We look for the biaxial strain in the (0001) plane at which AlBP2 (P3m1) has a minimum direct gap of 1.072 eV (to within 0.010 eV), using PBE in CP2K. Structural relaxation was done separately, with r2SCAN. Runs can be performed at -2, -1, 0, +1 and +2 %, but not at any intermediate setting.

The first calculation, at 0 %, yields 0.924 eV. The value is below the target. A second run at -1 % is needed to find the direction, and gives 0.997 eV. A linear estimate from the last two results points to about -2.0 %, so we run at -2 % and obtain 1.065 eV. This lies within the tolerance, which completes the search.